## Setting the volume per atom of NiSi2 (fluorite) by means of biaxial strain in the (111) plane

Runs with vdW-DF-C09 in SIESTA are used to find the biaxial strain in the (111) plane at which NiSi2 (fluorite) reaches a volume per atom of 13.53 Å³. A deviation of up to 0.04 Å³ is accepted. Calculations are available only at -1.5, 0, +1.5 and +3 %.

The search starts at 0 %. The result is 13.32 Å³.
A result that is too low calls for a change of setting. The change is chosen because stretching a crystal usually gives it more volume. +1.5 % is taken next. It yields 13.55 Å³.
The result at +1.5 %, 13.55 Å³, meets the target. No further run is needed.